The share of I replaced by Br at which BiSbI6 (single layer) reaches a target formation energy

At which share of I replaced by Br does the formation energy of BiSbI6 (single layer) come to -0.7954 eV/atom, within 0.0100 eV/atom? Calculations with PBE in VASP are used to answer this. Calculations are available only at the following settings: 0, 16.7, 50, 83.3 and 100 %.

A first calculation at 50 % gives -0.6775 eV/atom. This is too high, and one run does not show which way to move, so a second run is made at 0 %. It gives -0.5614 eV/atom. That moved away from the target, so the search turns to 100 %, on the opposite side, which gives -0.7978 eV/atom. This value is acceptable, being within the tolerance, and the search concludes with three runs in all.